This section describes a search among 11 crystals of the Cu3Au type for a longitudinal speed of sound of 6.164 km/s (tolerance 0.100 km/s). Candidates were calculated sequentially with MACE-MPA-0 in MACE. The candidates and their known mean atomic mass are as follows.

```
candidate	mean atomic mass (u)
AlPt3	153.1
LaSn3	123.8
FeCo3	58.2
TiAl3	32.2
LaGe3	89.2
Al3Pt	69.0
NbZn3	72.3
MnNi3	57.8
TiPt3	158.3
LaPb3	190.1
ZnNi3	60.4
```

The choice of the next candidate draws on earlier results for crystals of the Cu3Au type, in which a higher mean atomic mass was mostly accompanied by a lower longitudinal speed of sound. For Al3Pt, taken first, the result is 4.735 km/s. The result is under the target, so we moved to TiAl3, a crystal with a lower mean atomic mass (32.2 u). Its value is 7.679 km/s. A linear estimate from the two most recent results places the target near a mean atomic mass of 51.1 u. The nearest remaining candidate is MnNi3, with 57.8 u, which yields 6.221 km/s. The search thus ends with this crystal, whose value agrees with the target of 6.164 km/s within the tolerance.